## A chosen band gap sought among crystals of four elements

Among 9 crystals of four elements, one with a band gap of 1.23 eV, within 0.20 eV, was to be found. Candidates were calculated one at a time with r2SCAN in the unnamed plane-wave code. For each candidate the formation energy was known beforehand from earlier calculations, as shown in the following table.

| candidate | formation energy (eV/atom) |
|---|---|
| Mg2SiGeO6 (R3) | -2.6445 |
| AlGaSiO5 (Pc) | -2.8093 |
| YScAlN3 (C2/c) | -1.6395 |
| HfNb3CN3 (Pm-3m) | -1.2136 |
| Ti3Ta3Al2C4 (P3m1) | -0.8312 |
| V2BiSbO8 (P422) | -1.9875 |
| Sr2CdSe2F2 (P-4m2) | -2.7060 |
| Ga3InAs2N2 (P3m1) | -0.0669 |
| Na2Nb2S3O3 (R3) | -1.7680 |

For crystals of four elements, a higher formation energy has been found in earlier results to go mostly with a smaller band gap. The choice was guided by this.

A value of 0.00 eV was obtained for Ti3Ta3Al2C4, the first candidate.

To bring the result up, YScAlN3 was taken next, as its formation energy of -1.6395 eV/atom is lower. It gave 0.96 eV.

By a linear estimate through the last two results, the target lies at a formation energy of about -1.8668 eV/atom. Among the remaining candidates, Na2Nb2S3O3 is closest, at -1.7680 eV/atom, and gave 1.36 eV.

This agrees with the target of 1.23 eV within the tolerance, and the search was concluded with this crystal. In total, three runs were made.